## YGa2 (P6/mmm): finding the right share of Ga replaced by Sn for a target density of states near the Fermi level

Looking for the share of Ga replaced by Sn that puts the density of states near the Fermi level of YGa2 (P6/mmm) at 0.431 states/eV per atom to within 0.003 states/eV per atom, using PBE calculations in VASP. The available settings are limited to 0, 6.25, 12.5 and 25 %, and the answer must be sought among these.

First run at 25 %: 0.356 states/eV per atom. First run was at the edge of the available settings, and the value fell short. That leaves only settings on one side to try. Running 6.25 % next: 0.423 states/eV per atom.

The last step went the right way but not far enough, so we went on to 0 %. It gives 0.438 states/eV per atom. No setting hits the target. 0 % and 6.25 % are neighbours and their results bracket 0.431 states/eV per atom, yet both miss the tolerance. Best of the two is 0 % with 0.438 states/eV per atom. Interpolating linearly, the target would be reached at about 2.9 %.